Finding the pressure at which Ga2Tl2Se3S (P3m1) reaches a target lattice parameter c

Here the pressure is varied until the lattice parameter c of Ga2Tl2Se3S (P3m1) comes to 15.4820 Å, allowing 0.0200 Å either way. Each run is an LDA calculation in CP2K 2026.2. The set of settings is fixed at 0, 0.5, 1 and 1.5 GPa, and runs outside that set are not possible.

Starting at 0 GPa, the calculation gives 15.8443 Å. Here it helps to recall that pressure usually shortens the lattice parameters. The value is currently too high, so the next run uses 0.5 GPa and gives 15.7037 Å. A linear estimate based on the last two runs suggests 1.29 GPa. The closest setting is 1.5 GPa, and the calculation there gives 15.4939 Å. That is within tolerance of the target, so the search stops here.

Here are all the runs described above, in the order they were made:

| pressure (GPa) | c (Å) |
|---|---|
| 0 | 15.8443 |
| 0.5 | 15.7037 |
| 1.5 | 15.4939 |